**Matching a target longitudinal speed of sound within a set of crystals of three elements**

In this exercise, we search 9 crystals of three elements for one with a longitudinal speed of sound of 3.89 km/s, to within 0.20 km/s. Each candidate is calculated separately with r2SCAN in the unnamed code.

We start from the volume per atom of each candidate, which earlier calculations provide. The values are collected below.

```
candidate	structure	volume per atom (Å³)
Cs3RbF4	Pm-3m	26.12
Nb3MoN4	P-6m2	10.50
BPO4	I-4	10.51
Ta2CuW	P4/mmm	15.93
Zn3Te2Se	P3m1	26.60
Zr6TeSe5	P-62m	20.69
TaMoN	P3m1	12.84
MgBe7C4	P-43m	7.55
Mg2VO3	C2/m	9.48
```

To choose the next candidate, we use a trend seen in earlier results for crystals of three elements: those with a larger volume per atom mostly have a lower longitudinal speed of sound.

The first candidate is MgBe7C4, and its longitudinal speed of sound comes out as 12.32 km/s. We need a lower result, which points to a larger volume per atom. Zn3Te2Se, with 26.60 Å³, gives 4.01 km/s. That is close enough to the target of 3.89 km/s, so the search ends with this crystal after two runs.